**A search among crystals that contain tin for a given effective electron mass**

Which of 15 crystals that contain tin has an effective electron mass of 0.28 mₑ, within 0.02 mₑ? To find out, we calculate the effective electron mass for one candidate after another with PBE in CP2K. Structure relaxation was done separately with PBEsol before the calculations shown here. Below is the band gap of every candidate as obtained in earlier calculations.

| candidate | band gap (eV) |
|---|---|
| HfSn5N8 (F-43m) | 1.0 |
| ZrSnPb2O6 (I4mm) | 2.3 |
| Ba4ZrTi2SnO12 (Pmm2) | 2.7 |
| SnPbBi2O6 (Pmm2) | 0.8 |
| BaSn2PbO6 (Amm2) | 1.1 |
| SnSiO4 (P-3m1) | 1.6 |
| CdSn5O6 (Cm) | 0.5 |
| SrSn2PbO6 (I-42m) | 1.4 |
| Ca2ZrSnO6 (P4/mmm) | 2.9 |
| Si2GeSnO8 (P3m1) | 2.4 |
| Si3SnO8 (C2) | 3.6 |
| BaSnP2O8 (P-3m1) | 3.5 |
| Hf2SiSnO8 (Cmm2) | 2.9 |
| ZrHfGeSnO8 (I-4) | 3.5 |
| Sn2Pb4Bi2O13 (Imm2) | 0.9 |

Earlier results for crystals that contain tin show that those with a larger band gap mostly have a larger effective electron mass, and this guides which candidate to try next.

For SnPbBi2O6, the first candidate, the calculation yields 0.54 mₑ. That is too high, so a crystal with a smaller band gap is next: CdSn5O6, whose band gap is 0.5 eV. It gives 0.27 mₑ. This is the crystal we were looking for, so the search ends here, after two runs.